Pressure and the mean nearest-neighbour distance of La (hcp)

I wanted to know at which pressure the mean nearest-neighbour distance of La (hcp) reaches 3.72 Å, within 0.02 Å. I answered this with calculations using PBE in GPAW. Only the settings 0, 2, 4 and 8 GPa are open to calculation here.

A first calculation at 0 GPa gives 3.75 Å.

So far the value is too high. Since pressure usually brings the atoms closer together, I moved to 2 GPa, which gives 3.67 Å. The search ends here without a match. 0 GPa and 2 GPa are neighbours among the available settings, and 3.72 Å lies between their results. Neither result is within the tolerance. Of the two, 0 GPa comes closest with 3.75 Å. A linear interpolation places the target at about 0.7 GPa.